Which of 12 crystals of two elements has a minimum direct gap of 3.59 eV, within 0.20 eV? Calculations with MS2 in GPAW, one candidate at a time, can find out. Before these calculations, the crystal structures had been relaxed with HSE06. Already on hand for all candidates is the mean atomic mass, given below.

```
candidate        mean atomic mass (u)
InBr (Cmcm)                     97.36
SiC (P6_3mc)                    20.05
GaAs (wurtzite)                 72.32
InCl (Cmcm)                     75.13
ZnS (wurtzite)                  48.72
CaS2 (Immm)                     34.73
BaS2 (Immm)                     67.15
HfO2 (P4_2/nmc)                 70.16
GeTe (R3m)                     100.11
InI (Cmcm)                     120.86
AlN (wurtzite)                  20.49
Cu2O (Pn-3m)                    47.70
```

Earlier results for crystals of two elements show that those with a higher mean atomic mass mostly have a smaller minimum direct gap, which helps guide the choice.

Starting with InI, the calculation gives 1.44 eV.

Since the value is below the target, InCl follows, its mean atomic mass of 75.13 u being lower. It returns 1.59 eV.

Below the target, then. Next in line is CaS2, chosen for its lower mean atomic mass of 34.73 u, and it gives 2.30 eV.

To bring the value up, a crystal with a lower mean atomic mass is chosen: SiC, at 20.05 u. It gives 3.70 eV.

This crystal fits, and the search ends here.